For NaMnPO4 (Pnma), the pressure was sought at which the band gap equalled 1.935 eV to within 0.020 eV. All runs used PBEsol in the unnamed code. Only the settings 0, 3, 6, 9 and 12 GPa were available for runs.

A first calculation at 12 GPa returned 1.575 eV. Since the first run was already at the limit of the range and gave too low a value, the remaining settings all lay in one direction. 9 GPa was selected next. Result: 1.659 eV. The last two runs, joined by a straight line, indicated about -0.9 GPa. At 0 GPa, the closest available, the result was 1.938 eV. This was within the tolerance, and the search ended after three runs.